## Selection of a crystal by elastic constant C11 from crystals of space group P6/mmm

Which of 13 crystals of space group P6/mmm has an elastic constant C11 of 560.38 GPa, within 10.00 GPa? The elastic constant C11 is calculated with SevenNet-l3i5 in SevenNet, one candidate at a time. From earlier calculations, the formation energy is known for each candidate. The values are:

```
candidate	formation energy (eV/atom)
SrHfCu10	-0.028
NbMoB4	-0.485
MgFeB4	-0.211
YCo3NiB	-0.361
ZrRu3B2	-0.490
Cs2Zn3N2O	-0.013
FeCoSn2	-0.104
LaCo3Si2	-0.660
Ni3CuSn2	-0.068
ZrRh3B2	-0.603
LaFe3Si2	-0.502
TiB2	-1.078
LaZn3Si2	-0.222
```

The search is guided by earlier results for crystals of space group P6/mmm, in which a higher formation energy mostly came with a lower elastic constant C11.

1. First, FeCoSn2 is calculated. Result: 173.07 GPa.
2. The value is too low. The candidate TiB2 has a lower formation energy, -1.078 eV/atom, and its result is 556.13 GPa.

With this result inside the tolerance, the crystal is identified and the search is complete after two runs.